**Search over strain along [11-20] under uniaxial stress for a target density in SiGeSn (P3m1)**

At which strain along [11-20] under uniaxial stress does the density of SiGeSn (P3m1) come to 4.72 g/cm³, within 0.01 g/cm³? The question was answered with r2SCAN calculations carried out in the unnamed code. Runs are available at -3, -2, -1 and 0 % and at no other settings, which means the setting in question can only be one of these.

At −2 %, the first value obtained is 4.77 g/cm³.

It is known that stretching a crystal usually lowers its density. With the current value too high, this pointed the search toward 0 %, and the run there gave 4.72 g/cm³. The result is within the tolerance of the target, which concludes the search.